Screening films that contain magnesium for a target surface energy

The search looks among 10 films that contain magnesium for one with a surface energy of 0.654 J/m², to within 0.060 J/m². Candidates are calculated one after the other with LDA in VASP.

The following values of mean nearest-neighbour distance come from earlier calculations on the candidates.

```
candidate         crystal structure    film  mean nearest-neighbour distance (Å)
MgZn4S5(11-20)                  R3m   3.8 Å                               2.2264
MgSiAs2(110)                  I-42d  10.5 Å                               2.3780
MgCuO2(001)                I4_1/amd   4.5 Å                               2.0000
Mg3Cd(111)               Cu3Au type  10.0 Å                               3.0524
MgF2(001)                    rutile   6.0 Å                               1.8763
MgZnO2(11-20)                  R-3m   8.9 Å                               2.0184
MgTiB4(11-20)                P6/mmm   6.0 Å                               1.8914
MgZn2CdO4(11-20)               P3m1   8.2 Å                               1.9327
MgZn2O3(11-20)                 P3m1   6.4 Å                               1.8818
MgSnO3(11-20)                   R-3   5.2 Å                               1.9867
```

In earlier results for films that contain magnesium, mean nearest-neighbour distance and surface energy have mostly moved in opposite directions, a larger mean nearest-neighbour distance going with a lower surface energy. This helps decide which candidate to try. Starting with MgTiB4(11-20), the surface energy comes out at 3.743 J/m². Too high, so Mg3Cd(111) is tried next, with a larger mean nearest-neighbour distance of 3.0524 Å. Its result is 0.634 J/m². This is the crystal the search was looking for, found after two runs.